Hf3WO8 (P-4m2): adjusting the share of Hf replaced by Zr to match a given formation energy

Here is a search problem. For Hf3WO8 (P-4m2), at which share of Hf replaced by Zr does the formation energy come to -3.209 eV/atom within 0.001 eV/atom? The runs use r2SCAN+D3(BJ) in the unnamed code. Only the settings 0, 33.3, 66.7 and 100 % are open to us, so we work with these.

Our first try is at 33.3 %, and it comes out at -3.199 eV/atom. Too high so far. To see which way the value moves, we make a second run at 66.7 %, which gives -3.193 eV/atom. That step was in the wrong direction, so we try 0 % instead. It gives -3.208 eV/atom. We are within the tolerance now, and the search stops.